To locate the biaxial strain in the (010) plane that brings the strain normal to the plane of WMo4As3P2 (Cm) to -1.99 % (tolerance 0.30 %), we carried out a series of SevenNet-0 calculations with SevenNet. Calculations are available only at the following settings: -2, -1, +1 and +2 %.

The first run, at +2 %, gives -2.70 %. It is known that a crystal that is stretched in a plane usually gets thinner across it. As the value so far was too low, the search moved to -1 %, where the result was 1.50 %.

Because the target lies between the values at -1 % and +2 %, an intermediate setting, +1 %, was tried. It gives -1.34 %. Although the target of -1.99 % is bracketed by the results at the adjacent settings +1 % and +2 %, neither result lies within the tolerance. Of the two, +1 % comes closest, giving -1.34 %. Interpolating linearly between them places the target near +1.5 %.